At which pressure does the lattice parameter a of BaZnSe2 (P3m1) reach 4.4472 Å, within 0.0080 Å? PBE calculations in VASP 6.6.1 answer this. The entries for this crystal cover 0, 0.5, 1, 1.5 and 2 GPa and no other settings.

The first run, at 0 GPa, gives 4.5033 Å. The value so far is too high. Since pressure usually shortens the lattice parameters, the next run uses 0.5 GPa, which gives 4.4611 Å. Right direction, not far enough: the next run is at 1.5 GPa, giving 4.3878 Å. With the target between the values at 0.5 GPa and 1.5 GPa, 1 GPa is tried next and gives 4.4226 Å. Neither 0.5 GPa nor 1 GPa, two neighbouring settings, gives a result within the tolerance, although the target of 4.4472 Å lies between them. Setting 0.5 GPa is closer, with 4.4611 Å. The target would be reached at about 0.68 GPa on a straight line between the two.